### Finding the pressure that gives GeSiC2 (P-6m2) the wanted lattice parameter a

The question here is which pressure gives GeSiC2 (P-6m2) a lattice parameter a of 3.1454 Å, within 0.0010 Å, and we settled it with rev-vdW-DF2 calculations in VASP. The available runs are restricted to 0, 2, 4, 6 and 8 GPa, and intermediate settings were not computed.

At 4 GPa, the starting point, the result is 3.1524 Å. So far the result is too high. Because pressure usually shortens the lattice parameters, the search continued with 8 GPa and obtained 3.1393 Å.

The last two runs, joined by a straight line, suggest roughly 6.1 GPa, and the nearest setting we could use, 6 GPa, yields 3.1456 Å. With 3.1456 Å at 6 GPa, the target of 3.1454 Å is met, and the search ends after three runs.